**Finding the biaxial strain in the (001) plane that gives Ni2Pd2SiGe3 (Pm) a chosen volume per atom**

For Ni2Pd2SiGe3 (Pm), the volume per atom depends on the biaxial strain in the (001) plane. The search seeks a volume per atom of 15.05 Å³, within 0.02 Å³. The calculations use SIESTA 5.4.2 with PW91. The possible settings are 0, +1, +2 and +3 %. Values between them were not calculated.

The first run is made at 0 %. The result is 14.96 Å³.

So far the value was too low. The search moved to +2 % because stretching a crystal usually gives it more volume. This run gave 15.17 Å³.

A linear estimate from the last two runs puts the target near +0.9 %. The closest setting is +1 %, which gives 15.06 Å³.

With 15.06 Å³ at +1 %, the target is met. The search used three runs.

The runs are collected in the table below. They are listed in the order in which they were carried out.

| strain (%) | volume per atom (Å³) |
|---|---|
| 0 | 14.96 |
| 2 | 15.17 |
| 1 | 15.06 |